Progress on finding the biaxial strain in the (10-10) plane that gives Cd2Sn2Se3S (R3m) the wanted density

Our aim was to locate the biaxial strain in the (10-10) plane at which Cd2Sn2Se3S (R3m) has a density of 6.16 g/cm³, allowing a deviation of 0.01 g/cm³, and we did this through a series of PET-MAD-S 1.6 calculations in UPET 0.3.1. The calculations could only be carried out at -1, 0, +1 and +2 %, so the answer has to be read from these settings.

At -1 %, the first calculation returned 6.28 g/cm³.

The value obtained so far was too high, and since stretching a crystal usually lowers its density, the search moved to 0 %, which gave 6.22 g/cm³.

A straight line through the last two runs reaches the target at about +1.0 %. The nearest available setting is +1 %, and the run there gave 6.16 g/cm³.

The result matches the target of 6.16 g/cm³ within the tolerance, and with three runs made the search was finished.